### Selection of a crystal from titanium vacancies by its defect formation energy

The question is which of 9 titanium vacancies has a defect formation energy of 1.78 eV, within 0.20 eV. The defect formation energy is calculated with PBEsol in Quantum ESPRESSO, one candidate at a time.

The outward shift of the neighbours of each candidate is known from earlier calculations. The values are listed below.

| candidate | crystal structure | defect | mean outward shift of neighbours (Å) |
|---|---|---|---|
| Hf2Ti2NbN5 | Cm | Ti vacancy (site 2 of 2), cell of 29 atoms | 0.09 |
| Ti4Pt4SiGe3 | Amm2 | Ti vacancy (site 2 of 3), cell of 23 atoms | -0.01 |
| Zr2TiN3 | P2/m | Ti vacancy, cell of 23 atoms | 0.14 |
| HfTi3O8 | Cmmm | Ti vacancy (site 2 of 2), cell of 23 atoms | 0.12 |
| Ti2AlN | P6_3/mmc | Ti vacancy, cell of 31 atoms | 0.07 |
| Ti5V3Si8 | Cmmm | Ti vacancy (site 1 of 3), cell of 31 atoms | -0.05 |
| Zr3TiC4 | Pm-3m | Ti vacancy, cell of 31 atoms | 0.18 |
| TiO2 | I4_1/amd | Ti vacancy, cell of 29 atoms | 0.19 |
| TiC | P6_3/mmc | Ti vacancy, cell of 31 atoms | 0.09 |

Guide for the search: earlier results for titanium vacancies. In these, the defect formation energy is mostly higher where the outward shift of the neighbours is larger.

The Ti vacancy in Zr3TiC4 is calculated first. It gives 8.33 eV. The last result is too high. A crystal with a smaller outward shift of the neighbours is next. This is the Ti vacancy in Ti2AlN, with an outward shift of the neighbours of 0.07 Å. It gives 3.89 eV. Too high. The next pick is the Ti vacancy in Ti4Pt4SiGe3, whose outward shift of the neighbours is smaller, at -0.01 Å. It gives 4.37 eV. The rule of thumb fails for the Ti vacancy in Ti4Pt4SiGe3. Its result lies further from the target. Other factors besides the outward shift of the neighbours matter. Since the value is too high, the Ti vacancy in Ti5V3Si8 follows. Its outward shift of the neighbours of -0.05 Å is smaller. The calculation gives 1.69 eV. This crystal is the one sought. The search ends after four runs.